The search covers 15 crystals of space group Cmc2_1, looking for a band gap of 0.749 eV within 0.100 eV, and each candidate is calculated individually with PBEsol in Quantum ESPRESSO 7.5.

The candidates and their formation energies, as obtained in earlier calculations, are as follows:

| candidate | formation energy (eV/atom) |
|---|---|
| Zn3Se2S | -0.71 |
| TaNb2N5 | -1.07 |
| Na6ZnSe2S2 | -1.02 |
| NaCuO2 | -0.98 |
| Li2La2Si2Pb | -0.53 |
| Cd2HgS3 | -0.48 |
| Sc2SiO5 | -3.23 |
| CsRbS3 | -0.87 |
| BaCaSnO4 | -2.39 |
| BaSrCuP2 | -0.79 |
| Ta2NbN5 | -1.13 |
| Sc2TiO5 | -3.48 |
| Na2Se3 | -0.65 |
| GaB2As3 | -0.03 |
| WP2 | -0.49 |

Earlier results for crystals of space group Cmc2_1 show that those with a higher formation energy mostly have a smaller band gap, which helps guide the choice of the next candidate.

For the first candidate, Sc2TiO5, the calculated band gap is 3.287 eV.

That is too high, so the next candidate should have a formation energy that is higher: Ta2NbN5, with -1.13 eV/atom. It gives 0.932 eV.

Drawing a straight line through the two most recent results suggests a formation energy near -0.95 eV/atom, so the next candidate is NaCuO2, with -0.98 eV/atom, which yields 1.079 eV.

The result for NaCuO2 moved away from the target, against the rule of thumb, so the formation energy is evidently not all that matters. The search continues regardless. Being too high, this calls for a candidate with a formation energy that is higher. Zn3Se2S, at -0.71 eV/atom, gives 1.556 eV.

This is a step away from the target for Zn3Se2S, which the rule of thumb did not predict, so the formation energy is not the whole story. The search continues with the remaining candidates. As the result lies above the target, the search continues with GaB2As3, where the formation energy is higher at -0.03 eV/atom, and obtains 0.787 eV.

This crystal fits the requirement, so no further candidates need to be checked.